## Which of the films that contain germanium has the wanted ionisation energy?

Here the question was which of 12 films that contain germanium reaches an ionisation energy of 8.3 eV, to within 0.1 eV. The candidates were done one after another with SCAN in VASP. For the crystal structures, a relaxation with another method, r2SCAN, was done first. Previous calculations provide the band gap of all candidates, as follows:

| candidate | crystal structure | film | band gap (eV) |
|---|---|---|---|
| HfGeO4(10-10) | P6_3mc | 5.2 Å | 1.488 |
| Ge2Sb2Te5(010) | Cm | 12.0 Å | 0.487 |
| SiGeO4(100) | Cmmm | 6.1 Å | 3.948 |
| MgGeO2(001) | Pnma | 10.1 Å | 2.031 |
| CdGeAs2(110) | I-42d | 8.6 Å | 0.744 |
| Al2Ge2O7(001) | C2/c | 9.1 Å | 4.026 |
| Ge2SnN4(010) | P2_1/m | 6.4 Å | 0.861 |
| ZrSiGe2O8(100) | Cmmm | 9.3 Å | 1.407 |
| Al2SiGeO7(010) | Cm | 3.9 Å | 1.736 |
| SiGe(10-10) | wurtzite | 16.9 Å, H-capped | 0.854 |
| GeSiC2(100) | P-4m2 | 4.7 Å, H-capped | 3.049 |
| Si3Ge(110) | Pmma | 4.1 Å, H-capped | 2.908 |

The choice is guided by earlier results for films that contain germanium: in those, a larger band gap mostly came with a higher ionisation energy.

For the first run I took HfGeO4(10-10), and the result is 5.9 eV. The result is below the target. I therefore moved to a crystal with a larger band gap, namely Al2Ge2O7(001) (4.026 eV), which gives 8.3 eV. That is close enough to 8.3 eV, so the search stops with this crystal.